## Which of the films with (110) faces meets a target surface energy

Among 13 films with (110) faces, which one reaches a surface energy of 3.01 J/m², within 0.10 J/m²? Calculations with r2SCAN in VASP go through them one at a time.

The table below shows each candidate's mean nearest-neighbour distance, as found in earlier calculations.

| candidate | crystal structure | film | mean nearest-neighbour distance (Å) |
|---|---|---|---|
| Ba2S3(110) | I4_1md | 6.2 Å | 2.6587 |
| Cs2NaInCl6(110) | Fm-3m | 14.8 Å | 2.7571 |
| ZnTe(110) | zinc blende | 17.5 Å | 2.6191 |
| Ge2N2O(110) | Cmc2_1 | 14.8 Å | 1.7770 |
| KCl(110) | CsCl type | 7.9 Å | 3.2386 |
| InSb(110) | zinc blende | 9.4 Å | 2.8258 |
| Ga2SeS(110) | Pmn2_1 | 10.4 Å | 2.3295 |
| VCoSi(110) | half-Heusler | 7.6 Å | 2.2515 |
| NbAlRu2(110) | P4/mmm | 4.4 Å | 2.5655 |
| CsCl(110) | CsCl type | 11.2 Å | 3.5424 |
| CuCl(110) | zinc blende | 7.5 Å | 2.2210 |
| CaSe(110) | rock salt | 12.5 Å | 2.8935 |
| BN(110) | zinc blende | 11.5 Å | 1.5294 |

The choice is guided by a trend seen earlier for films with (110) faces: those with a larger mean nearest-neighbour distance tend to have a lower surface energy.

1. For the first candidate, ZnTe(110), the calculated surface energy is 0.33 J/m².
2. Too low, so the next pick has a smaller mean nearest-neighbour distance. That is BN(110), at 1.5294 Å, and it comes out at 2.96 J/m².

This crystal fits the target, and the search ends here.